The question addressed by these PBEsol calculations in Quantum ESPRESSO is at which biaxial strain in the (001) plane the band gap of Mg3BN3 (P4/mmm) equals 0.337 eV, within a tolerance of 0.020 eV. Only the settings -3, -2, -1 and 0 % were available for the runs.

At -1 %, the first calculation gives a value of 0.282 eV. As the result is too low and the direction of change is not yet known, we try -3 % next and obtain 0.477 eV. A linear estimate from the last two results places the target near -1.6 %, so the next run is at -2 %, the closest available setting. It yields 0.378 eV. Both neighbouring settings, -2 % and -1 %, miss the tolerance, although the target of 0.337 eV lies between their results. The search therefore reports -2 % as the closest, with 0.378 eV. Interpolating linearly between the two results gives an estimate of about -1.6 %.